Among 15 crystals of space group P4/mmm, one with a maximum zone-centre phonon frequency without LO shift of 279.66 cm⁻¹ (within 20.00 cm⁻¹) is sought. Candidates are calculated one after the other with PBEsol in GPAW. The following table lists the previously calculated mean nearest-neighbour distance of each candidate.

```
candidate	mean nearest-neighbour distance (Å)
TaIr	2.79
ZnSiBi2	3.10
Ti5Ir3	2.67
Mg2ZnCdO4	2.20
TiPbSO2	2.22
CaTaNO2	2.15
TiRu2Mo	2.62
Ta2IrW	2.76
Zr3HfN4	2.26
ScH2F	1.95
ZnNi	2.48
ZrTiC2	2.24
TaCoRu2	2.67
Ba2TiPbO6	2.18
TiAl5Rh	2.58
```

Earlier results for crystals of space group P4/mmm indicate that those with a larger mean nearest-neighbour distance mostly have a lower maximum zone-centre phonon frequency without LO shift, and the choice was guided by this.

Starting with TiAl5Rh, a value of 363.59 cm⁻¹ is found.

Too high a value is obtained, so the search moves to a larger mean nearest-neighbour distance. TaCoRu2, at 2.67 Å, gives 224.44 cm⁻¹.

The linear estimate based on the last two points gives a mean nearest-neighbour distance of about 2.63 Å. Among the candidates not yet calculated, TiRu2Mo is closest at 2.62 Å. It gives 283.09 cm⁻¹.

With the target of 279.66 cm⁻¹ matched within tolerance, the search ends at this crystal after three runs.